### Searching among single layers for a given electron affinity

Which of 10 single layers has an electron affinity of 2.0 eV, within 0.1 eV? We calculate the electron affinity for one candidate at a time, using WC in Quantum ESPRESSO 7.5. The atomic positions and cell shapes had already been relaxed with PBE. The present calculations start from those structures. We start from values found in earlier calculations. The following table gives the band gap for each candidate.

| candidate | band gap (eV) |
|---|---|
| PtTe2 | 0.74 |
| TiSn2S6 | 0.53 |
| Bi3SbTe3Se3 | 0.45 |
| BiSbTe2Se | 0.67 |
| PbO | 2.52 |
| As2S3 | 2.24 |
| CrCl3 | 1.66 |
| CrBr3 | 1.51 |
| CrI3 | 1.23 |
| GeTe | 0.82 |

For single layers, earlier results suggest a pattern. Where the band gap is larger, the electron affinity is mostly smaller. We let this guide the search. The search opens with PtTe2, whose electron affinity turns out to be 4.1 eV. The value is above the target. We therefore choose As2S3, which has a larger band gap of 2.24 eV, and obtain 3.8 eV. That is too high, so next we pick a crystal with a larger band gap: PbO, at 2.52 eV. It gives 2.0 eV. That is close enough to 2.0 eV, and the search ends with this crystal.